Matching a set effective hole mass within a group of crystals that contain calcium

Which of 12 crystals that contain calcium has an effective hole mass of 2.754 mₑ, within 0.100 mₑ? The effective hole mass is calculated for one candidate at a time, with r2SCAN in GPAW. Earlier calculations provide the band gap of all candidates. They are collected in the table below.

\begin{tabular}{lrr}
\hline
candidate & structure & band gap (eV) \\
\hline
CaMg2Bi2 & P-3m1 & 1.120 \\
Ca2ZnP2 & I4/mmm & 0.630 \\
CaCO3 & R-3c & 5.770 \\
BaCaCu4O4 & I-4m2 & 1.837 \\
CaHfN2 & I4\_1/amd & 0.549 \\
CaBe2P2 & P-3m1 & 1.031 \\
CaCrO4 & I4\_1/amd & 2.482 \\
CaZrAl2O6 & R32 & 4.247 \\
CaTiAl2O6 & P4/mmm & 0.558 \\
Ca3P4 & Fdd2 & 1.100 \\
CaHfAl2O6 & R32 & 4.468 \\
Ca3SiO & Imma & 0.352 \\
\hline
\end{tabular}

Earlier results for crystals that contain calcium show that those with a larger band gap mostly have a larger effective hole mass. This trend guided the choice of candidates.

The first candidate is CaZrAl2O6. Its effective hole mass is 1.009 mₑ.

The result is too low. The next crystal, CaCO3, has a larger band gap of 5.770 eV. It yields 2.721 mₑ.

This is the crystal that was looked for. No further crystals were checked.